Our target is a substitution energy of 1.68 eV, within 0.05 eV, among 8 tin-doped crystals. Candidates are calculated one at a time with PBEsol in VASP. Each candidate's change in volume per atom is already available from earlier calculations, and we list these values here.

```
candidate  crystal structure                                                              defect  change in volume (%)
WMoSi3Ge                P4mm                                          Sn-doped, cell of 24 atoms                 2.808
AlBiO3                   R3c                                          Sn-doped, cell of 40 atoms                -0.414
GaCuSe2                 P3m1                                          Sn-doped, cell of 36 atoms                 0.945
Li6Tl5Cd                P3m1                                          Sn-doped, cell of 36 atoms                -0.207
AlGa2P3                 P3m1                                          Sn-doped, cell of 24 atoms                 2.005
AlInSbP                  R3m                                          Sn-doped, cell of 28 atoms                 1.572
Al7Ga                   Cmmm                                          Sn-doped, cell of 32 atoms                 1.899
Al2InAs3                P3m1  Sn-doped, −1% biaxial strain in the (0001) plane, cell of 24 atoms                 1.338
```

In earlier results for tin-doped crystals, candidates with a larger change in volume per atom mostly also had a higher substitution energy, so we let the change in volume per atom steer the search.

Calculating Sn-doped WMoSi3Ge first, we find a substitution energy of 1.85 eV. This is too high, so we turn to a crystal with a smaller change in volume per atom: Sn-doped AlGa2P3, whose change in volume per atom is 2.005 %. It gives 1.67 eV. This is within the tolerance of the target value, so this crystal is the one we were looking for, found after two runs.